Young's modulus among crystals of space group Pmmm that contain oxygen

Out of 8 crystals of space group Pmmm that contain oxygen, which one has a Young's modulus of 188.54 GPa (within 4.00 GPa)? To find out, we calculated the Young's modulus for the candidates one after the other, using SevenNet-l3i5 in SevenNet 0.13.0.

Here are the mean nearest-neighbour distances of all the candidates, as found in earlier calculations.

| candidate | mean nearest-neighbour distance (Å) |
|---|---|
| HfTa3O8 | 2.038 |
| Na3InO2 | 2.284 |
| HfTi2SiO8 | 1.923 |
| Zr3NbO8 | 2.207 |
| Hf2SiGeO8 | 1.907 |
| HfV3O8 | 1.956 |
| SiGePb2O8 | 1.910 |
| HfNb3O8 | 2.056 |

Earlier results for crystals of space group Pmmm that contain oxygen show that those with a larger mean nearest-neighbour distance mostly have a lower Young's modulus. We used this to guide which candidate to try.

1. The first candidate is HfTi2SiO8, and its Young's modulus comes out as 264.84 GPa.
2. This is higher than we want, so we went to HfNb3O8, whose mean nearest-neighbour distance of 2.056 Å is larger. We get 177.07 GPa.
3. The linear estimate from the last two results is a mean nearest-neighbour distance of about 2.039 Å. We chose HfTa3O8, the nearest of those left at 2.038 Å, and got 187.85 GPa.

This matches 188.54 GPa within the tolerance, so the search is over.